### Crystals that contain arsenic with a given Fermi velocity

The search seeks, among 11 crystals that contain arsenic, one with a Fermi velocity of 3.446 ×10⁵ m/s to within 0.200 ×10⁵ m/s, calculating each candidate in turn with LDA in Quantum ESPRESSO 7.5. Before these calculations, the structures were relaxed with PBE. The mean atomic mass of each candidate is already known:

| candidate | mean atomic mass (u) |
|---|---|
| InBSbAs (Pmm2) | 80.58 |
| TiAs (NiAs type) | 61.39 |
| NbAs (rock salt) | 83.91 |
| TiAs (rock salt) | 61.39 |
| CoAuAs2 (P-3m1) | 101.44 |
| NiAgAsCl (R3m) | 69.23 |
| In2SbAs (R-3m) | 106.58 |
| TiAs (zinc blende) | 61.39 |
| AlFeAsN (P3m1) | 42.94 |
| WAs (wurtzite) | 129.38 |
| CrFeAs2 (P-3m1) | 64.42 |

Among crystals that contain arsenic, a higher mean atomic mass has mostly gone with a higher Fermi velocity in earlier results. The choice of candidates follows this rule.

1. For CrFeAs2, the first candidate, the Fermi velocity comes out as 3.150 ×10⁵ m/s.
2. Too low, so the search turns to a higher mean atomic mass, choosing NiAgAsCl (69.23 u), which gives 3.262 ×10⁵ m/s.

It is thus the crystal sought, found after two runs.